This search looks among 11 crystals that contain aluminium for one with a formation energy of -0.59 eV/atom, within 0.04 eV/atom. Candidates are calculated one by one with r2SCAN in the unnamed code. The table below shows the mean nearest-neighbour distance for each candidate. The values come from earlier calculations.

```
candidate            mean nearest-neighbour distance (Å)
TaVAl6 (P4/mmm)                                    2.682
AlRhRuMo (P4mm)                                    2.592
Ti2AlC (R-3m)                                      2.302
Ti3Al2W (P4/mmm)                                   2.742
ScAlIn4As4N2 (P3m1)                                2.317
Y2ScAlO6 (P-6m2)                                   2.011
GaAlAs2 (I-42d)                                    2.456
Al3InSb2P2 (R3m)                                   2.485
Al5GaAs6 (P31m)                                    2.455
ThAl3 (P6_3/mmc)                                   2.845
Al3BN4 (P-43m)                                     1.739
```

For crystals that contain aluminium, earlier results link the mean nearest-neighbour distance and the formation energy. A larger mean nearest-neighbour distance mostly means a higher formation energy. The choice of candidates follows this rule.

The search begins with GaAlAs2. Its formation energy is -0.54 eV/atom. Since the value is too high, we move to a smaller mean nearest-neighbour distance. The candidate is Al5GaAs6 (2.455 Å), which gives -0.60 eV/atom. The result is close enough to the target of -0.59 eV/atom. This crystal is the answer, found after two runs.